The aim here is to find the biaxial strain in the (0001) plane at which the minimum direct gap of Na3LiS4 (P-3m1) reaches 1.233 eV, within 0.020 eV. Calculations with vdW-DF-cx in SIESTA provide the answer. The geometry of each crystal came from an earlier relaxation with LDA, a method other than the one used for the values here. Because runs can only be performed at -2.4, -1.2, 0, +1.2 and +2.4 %, the question comes down to choosing among these settings.

To begin with, a run at 0 % gives 1.354 eV. Too high, then. With just one result there is no telling which way to turn, so the search tries −2.4 % next and obtains 1.195 eV. As the target sits between the results at −2.4 % and 0 %, the setting −1.2 % in between is tried next. The result is 1.278 eV. In the end no setting hits the mark. The neighbouring settings −2.4 % and −1.2 % give results that bracket the target of 1.233 eV, yet neither falls within the tolerance. The closer of the two is −2.4 %, at 1.195 eV, and a straight line between the two results would reach the target at roughly −1.9 %.